At which pressure does the density of Ag2PdPbO4 (I-4m2) equal 9.487 g/cm³, within 0.020 g/cm³? PBEsol calculations in Quantum ESPRESSO are used to answer this. Runs are available at 0, 1.5, 3 and 4.5 GPa and at no intermediate or further settings.

The run at 1.5 GPa is the first and gives 9.343 g/cm³. The result so far is too low. Since pressure raises the density, the next run used 4.5 GPa, which gave 9.597 g/cm³. A linear estimate based on the last two runs gives 3.2 GPa. This is rounded to the nearest available setting, 3 GPa, which gives 9.478 g/cm³. Since this is close enough to 9.487 g/cm³, the search is complete.